A screen of crystals that contain carbon by elastic constant C44

To find a crystal with an elastic constant C44 of 105 GPa, within 6 GPa, candidates from a set of 13 crystals that contain carbon are calculated one by one. The calculations use PBEsol in the unnamed code. Previous calculations provide the formation energy of each candidate. They are summarised in the table below.

| candidate | formation energy (eV/atom) |
|---|---|
| Zr2HfC (P6_3/mmc) | -0.4731 |
| Nb4Al2CN (P-3m1) | -0.7024 |
| Nb3CN (R3m) | -0.8158 |
| ZrHf2C2N (P-3m1) | -1.3272 |
| Al3SiC2 (P6_3/mmc) | 0.1280 |
| Ti3Mo3C2N4 (P-3m1) | -0.7097 |
| Nb2VC3 (P-3m1) | -0.5634 |
| GeSn2C (P-4m2) | 0.6290 |
| HfTa2C3 (I4/mmm) | -0.8017 |
| VMoC2 (R3m) | 0.2890 |
| TiWC (P3m1) | -0.5244 |
| WGeC2 (P-4m2) | 0.7136 |
| HfRuWC (P-6m2) | -0.2905 |

Among crystals that contain carbon, earlier results suggest that the elastic constant C44 mostly falls as the formation energy rises. The search uses this to choose the next candidate.

The search begins with WGeC2, which gives 76 GPa.

That is below the target. The next candidate therefore has a lower formation energy: VMoC2, at 0.2890 eV/atom, which gives 51 GPa.

Against the rule of thumb, the result moved away from the target with VMoC2. The formation energy does not account for everything, so the search goes on. To bring the result up, the search picks a crystal with a lower formation energy: Zr2HfC (-0.4731 eV/atom). It gives 60 GPa.

The last result is too low, so a crystal with a lower formation energy is next: Nb3CN, whose formation energy is -0.8158 eV/atom. It gives 103 GPa.

This crystal fits the search, and no further candidates are needed.